## Picking a crystal from crystals of space group P3m1 that contain phosphorus by its minimum direct gap

Which of 12 crystals of space group P3m1 that contain phosphorus had a minimum direct gap of 2.38 eV, within 0.09 eV? To find out, we calculated the minimum direct gap of one candidate at a time, using mBJ in VASP. Before these calculations, the crystal structures had been relaxed with PBEsol.

To guide the search, we used the mean atomic mass, which was already known for all candidates. The table below gives it.

<table>
<tr><th>candidate</th><th>mean atomic mass (u)</th></tr>
<tr><td>GaAlP2</td><td>39.66</td></tr>
<tr><td>In3As2P</td><td>87.55</td></tr>
<tr><td>In2AsP</td><td>83.88</td></tr>
<tr><td>Ga3SbAsP</td><td>72.80</td></tr>
<tr><td>Al2GaAsP2</td><td>43.43</td></tr>
<tr><td>Al2GaAs2P</td><td>50.75</td></tr>
<tr><td>AlInP2</td><td>50.94</td></tr>
<tr><td>Ga3As2P</td><td>65.00</td></tr>
<tr><td>Al2AsP</td><td>39.96</td></tr>
<tr><td>B3SbAsP</td><td>43.35</td></tr>
<tr><td>Al3AsP2</td><td>36.30</td></tr>
<tr><td>AlGaSbP</td><td>62.36</td></tr>
</table>

Our choice was guided by earlier results for crystals of space group P3m1 that contain phosphorus. In those, a higher mean atomic mass had mostly come with a smaller minimum direct gap. Our first calculation was for Ga3As2P, which gave 1.88 eV. The result was below the target. We therefore picked AlInP2, with a lower mean atomic mass of 50.94 u, and got 2.39 eV. This crystal met the target of 2.38 eV within the tolerance, so we stopped.